Sought here is the pressure at which GeC (R-3m) attains a density of 5.319 g/cm³, within 0.040 g/cm³, as calculated with PBE+D3(BJ) in GPAW. At present, runs can be set up at 0, 1.5, 3, 4.5 and 6 GPa only.

The search begins at 0 GPa, which gives 4.542 g/cm³. So far the value is too low. Since pressure raises the density, the next setting lies on the side that corrects this, and 1.5 GPa gives 4.769 g/cm³.

Drawing a straight line through the last two results puts the target near 5.1 GPa, so the next run is at 4.5 GPa. It gives 5.139 g/cm³. A straight line through the last two runs reaches the target at about 6.0 GPa. The nearest available setting is 6 GPa, which gives 5.299 g/cm³. With this, the search is complete after four runs.